The aim is to find the biaxial strain in the (10-10) plane at which the minimum direct gap of SiGe (P-6m2) reaches 0.84 eV, within 0.01 eV. This is determined by calculations with GLLB-SC in GPAW 26.7.0. All calculations were performed on structures that had been relaxed beforehand with r2SCAN. The set of admissible settings is restricted to -1.5, -1, -0.5 and 0 %.

Starting at 0 %, the value obtained is 0.89 eV. At the extreme setting used first, the computed value is too high. The remaining settings lie on a single side, and -0.5 % is taken next. It gives 0.84 eV. This is sufficiently close to 0.84 eV, and the search concludes at this point.